**Value of biaxial strain in the (001) plane giving a required in-plane stress for Au8SO3 (P-42m)**

Sought: the biaxial strain in the (001) plane at which Au8SO3 (P-42m) has an in-plane stress of -0.12 GPa, within 0.04 GPa. Calculated with PET-OMat-S in UPET. The available settings are limited to -1.6, -0.8, +0.8 and +1.6 %.

A first run at -1.6 % yields -0.29 GPa.

The value so far is too low. Since more stretching needs more tensile stress, the next run uses +0.8 %, which gives 0.21 GPa.

The last two runs, joined by a straight line, put the target at about -0.78 %. The run at -0.8 %, nearest available, gives -0.14 GPa.

That is close enough to the target, so the search stops here.

Each run described above appears in the following table, in chronological order.

```
strain (%)	in-plane stress (GPa)
-1.6	-0.29
0.8	0.21
-0.8	-0.14
```